# The hunt through crystals with the cubic perovskite structure for a given shear modulus

To find which of 14 crystals with the cubic perovskite structure reaches a shear modulus of 37 GPa, to within 4 GPa, the candidates go through PET-OMat-S calculations in UPET 0.3.1 one at a time.

The table shows the mean nearest-neighbour distance for every candidate, taken from earlier calculations.

```
candidate  mean nearest-neighbour distance (Å)
SrAuH3                                  2.1470
KBiO3                                   2.3226
CsCaF3                                  2.4808
LaTlO3                                  2.3296
SrHfO3                                  2.2405
KPdF3                                   2.3278
NaZnH3                                  1.9950
BaSnO3                                  2.2681
BaNbO3                                  2.2480
CsPbI3                                  3.4625
CsSrI3                                  3.5074
KMnF3                                   2.3080
CsPbBr3                                 3.2518
ScAlO3                                  1.9737
```

The search is guided by earlier results for crystals with the cubic perovskite structure, in which a larger mean nearest-neighbour distance usually came with a lower shear modulus.

First up is SrHfO3, which gives 98 GPa. The result is too high. Aiming lower, we pick a candidate with a larger mean nearest-neighbour distance, namely CsPbBr3 with 3.2518 Å, and obtain 8 GPa. The result is too low. Aiming higher, we pick a candidate with a smaller mean nearest-neighbour distance, namely CsCaF3 with 2.4808 Å, and obtain 27 GPa. The value falls short, which calls for a smaller mean nearest-neighbour distance. Next comes LaTlO3, with 2.3296 Å, and it yields 39 GPa. This is the crystal the search was looking for, found after four runs.